# Choosing the strain along [010] under uniaxial stress that gives Zn3TeSeS (Cm) a target volume per atom

The task in this exercise is to find the strain along [010] under uniaxial stress that brings the volume per atom of Zn3TeSeS (Cm) to 23.584 Å³, to within 0.009 Å³, using Stillinger-Weber as implemented in LAMMPS. Calculations are available only at the following settings: -2.4, -1.6, -0.8 and 0 %.

The first run, at 0 %, gives 23.756 Å³. Recall that stretching a crystal usually gives it more volume. The value so far being too high, the next run takes -1.6 %, and the result is 23.639 Å³. The linear estimate from the last two runs is about -2.35 %. Taking the nearest setting, -2.4 %, we find 23.584 Å³. That value lies close enough to the target of 23.584 Å³, and the search stops after three runs.